Here the task is to tune the biaxial strain in the (001) plane until the volume per atom of Ti2Pt2SiGe (P-4m2) is 17.65 Å³, within 0.02 Å³. The runs are done with PW91 in SIESTA. In this exercise, calculations are limited to -0.75, 0, +0.75 and +1.5 %.

Our first run is at 0 %. The result is 17.59 Å³. So far the value is too low. Since stretching a crystal usually gives it more volume, the next run uses +1.5 %, which gives 17.79 Å³.

From a straight line through the last two points, the target should lie near +0.45 %. The closest setting we can use is +0.75 %, and there the result is 17.69 Å³. No setting reaches the target. The neighbouring settings 0 % and +0.75 % give results on either side of 17.65 Å³, but neither is within the tolerance. The closest is +0.75 %, with 17.69 Å³. A straight line between the two results reaches 17.65 Å³ at about +0.45 %.